Finding the pressure that sets the mean nearest-neighbour distance of Si (Ia-3)

The question is at which pressure the mean nearest-neighbour distance of Si (Ia-3) reaches 2.3404 Å, within 0.0003 Å. Calculations with WC in GPAW 26.7.0 answer it. Runs are available only at 0, 1.5, 3 and 4.5 GPa.

The search starts at 0 GPa. The result is 2.3433 Å. The last result was too high. The next setting was chosen on the side indicated by a known effect. That effect is that pressure usually brings the atoms closer together. With 1.5 GPa, the value is 2.3412 Å. The last step went the right way but not far enough. The next run is at 4.5 GPa. It gives 2.3339 Å. Since the target is between the results at 1.5 GPa and 4.5 GPa, the next run is at 3 GPa. It gives 2.3405 Å. No further runs are needed. The tolerance is met. Interpolation between the runs puts an exact 2.3404 Å at about 3.02 GPa.